Runs with PBE in CP2K are used to find the pressure at which the density of HfPbO3 (cubic perovskite) equals 11.0 g/cm³ within 0.1 g/cm³. Calculations are available only at the following settings: 0, 4, 8 and 16 GPa.

Starting at 0 GPa, the run gives 10.1 g/cm³. The value so far is too low. Since pressure raises the density, the next run moves to 4 GPa, which gives 10.4 g/cm³. Moving further in the same direction, to 8 GPa, gives 10.6 g/cm³. From the last two runs, a linear estimate gives about 16.0 GPa. The closest available setting, 16 GPa, yields 11.0 g/cm³. The search is complete, since the result now meets the target of 11.0 g/cm³ within the tolerance. It used four runs.